Adjusting share of S replaced by Se to reach a target lattice parameter a in LiSbS2 (P2_1/m)

At which share of S replaced by Se does LiSbS2 (P2_1/m) have a lattice parameter a of 5.65 Å, to within 0.01 Å? Calculations with r2SCAN in the unnamed code are used to answer this. We can run the calculations at 0, 25, 50, 75 and 100 %, and at no other settings.

Starting at 25 %, the calculation gives 5.72 Å. As the value is above the target and the direction is not yet known, a run at 0 % follows. The result is 5.64 Å. The search is complete after two runs, since the value meets the tolerance. An interpolation between the runs gives about 3.1 % for exactly 5.65 Å.